## Tuning the volume per atom of In3Sb2As (I-4m2) through the biaxial strain in the (001) plane

To find the biaxial strain in the (001) plane at which In3Sb2As (I-4m2) attains a volume per atom of 33.06 Å³, within 0.03 Å³, we performed a series of PBEsol calculations with VASP. Since runs are possible only at 0, +0.75, +1.5 and +2.25 %, the answer is restricted to these values.

The first calculation, at 0 %, gives 32.46 Å³.

It is known that stretching a crystal usually gives it more volume. As the current result was too low, this pointed to +0.75 % as the next setting, and the run there gave 32.65 Å³.

The straight line defined by the last two results crosses the target at approximately +2.37 %, so the next run was made at +2.25 %, the nearest available setting. It yields 33.05 Å³.

The result is thus within the tolerance, and the search concluded after three runs in total.

The runs described above are summarized in the following table in the sequence in which they were made.

```
strain (%)  volume per atom (Å³)
0                          32.46
0.75                       32.65
2.25                       33.05
```